# Selection from point defects in crystals that contain zinc on the basis of defect formation energy

For a set of 13 point defects in crystals that contain zinc, a candidate with a defect formation energy of 0.560 eV, within 0.100 eV, was sought. The calculations were performed with UPET and PET-OMAD-S, one candidate at a time.

Earlier calculations provide the maximum shift of a host atom for every candidate. These values are given below.

| candidate | crystal structure | defect | max. shift of a host atom (Å) |
|---|---|---|---|
| CdZnS2 | R3m | S vacancy (next to 4 Zn), cell of 31 atoms | 0.66 |
| Zn7HgSe2S6 | Cm | Zn vacancy (site 5 of 7), cell of 31 atoms | 0.27 |
| Zn4SiGeO8 | I-4 | Zn interstitial, cell of 29 atoms | 1.21 |
| BaZnGaPt | R3m | Ga vacancy, cell of 31 atoms | 0.23 |
| ZnCdHg2S4 | Amm2 | Li interstitial, cell of 33 atoms | 0.13 |
| CaZn2Si2 | Imm2 | Si vacancy (4-fold site), cell of 24 atoms | 0.09 |
| ZnS | R3m | S vacancy (site 5 of 5), cell of 29 atoms | 0.53 |
| Zn3BeS4 | R3m | Zn-on-Be antisite, cell of 32 atoms | 0.16 |
| MgZn3S4 | P3m1 | S vacancy (site 3 of 4), +1% biaxial strain in the (0001) plane, cell of 31 atoms | 0.54 |
| NaZnSb | P4/nmm | Na vacancy, −1.5% biaxial strain in the (001) plane, cell of 23 atoms | 0.12 |
| ZnHg4Te5 | R3m | Te vacancy (site 2 of 5), cell of 29 atoms | 1.89 |
| Zn2SeS | R3m | S vacancy, cell of 27 atoms | 0.73 |
| Zn2HgTe2Se | I-4m2 | Zn vacancy, cell of 29 atoms | 0.32 |

The choice of the next candidate was based on earlier results for point defects in crystals that contain zinc, according to which a larger maximum shift of a host atom is mostly accompanied by a higher defect formation energy. The search was started with the Te vacancy in ZnHg4Te5, giving 1.707 eV. Since the value exceeded the target, the Zn interstitial in Zn4SiGeO8, with a smaller maximum shift of a host atom of 1.21 Å, was calculated next, yielding 3.291 eV. Contrary to expectation, the value obtained for the Zn interstitial in Zn4SiGeO8 lies further from the target, showing that the maximum shift of a host atom alone does not govern the outcome. The search was continued. Since the value exceeded the target, the Zn vacancy in Zn7HgSe2S6, with a smaller maximum shift of a host atom of 0.27 Å, was calculated next, yielding 3.329 eV. With the Zn vacancy in Zn7HgSe2S6, the result departed from the target despite the rule of thumb, so the maximum shift of a host atom is evidently not decisive on its own. The search was then continued. As the value was too high, the Si vacancy in CaZn2Si2 was taken next because of its smaller maximum shift of a host atom of 0.09 Å. A value of 0.536 eV was obtained. This crystal matches the target of 0.560 eV within the tolerance and was accordingly taken as the result of the search.